To find the biaxial strain in the (0001) plane at which BP (wurtzite) has a mean nearest-neighbour distance of 1.9806 Å (within 0.0030 Å), I did a series of PBE runs with Quantum ESPRESSO. I should mention that I'm limited to -2, -1, 0, +1 and +2 %, and runs at any other setting aren't possible.

I started at 0 %, which gave 1.9633 Å.

Because stretching a crystal usually moves its atoms apart, a value that is too low tells you which side of the range to search. I therefore went to +1 % and got 1.9789 Å. That falls within the tolerance, so no further runs were needed.